Which of the crystals that contain calcium has the wanted electronic permittivity

The search covers 14 crystals that contain calcium for an electronic permittivity of 4.939, within 0.100. Each candidate is run separately with PBEsol in Quantum ESPRESSO.

From earlier calculations, the candidates have the following minimum direct gaps:

```
candidate                  minimum direct gap (eV)
CaBe2N2 (P-3m1)                               2.86
Ca6SnO8 (Fm-3m)                               3.27
CaZnSe2 (P3m1)                                1.36
Ca3PCl3 (Pm-3m)                               1.66
BaCa2S3 (P-3m1)                               2.44
CaMoSnO6 (P312)                               2.20
CaH12Br2O6 (P321)                             4.15
KCaCO3F (P-6m2)                               4.44
Ca3WO6 (R-3)                                  3.40
Ca2HN (P-3m1)                                 1.80
CaTiO3 (I4/mcm)                               2.41
CaZrO3 (cubic perovskite)                     3.58
CaHfMoO6 (P312)                               2.86
CaLi2GeO4 (I-42m)                             4.39
```

For crystals that contain calcium, earlier results suggest that the electronic permittivity is mostly lower where the minimum direct gap is larger, so the choice follows the minimum direct gap.

1. First candidate: CaH12Br2O6, with an electronic permittivity of 2.747.
2. Since the result falls short of the target, the next candidate is chosen with a smaller minimum direct gap. This is CaMoSnO6, with a minimum direct gap of 2.20 eV, and its calculation yields 4.936.

CaMoSnO6 meets the target with 4.936, after two runs.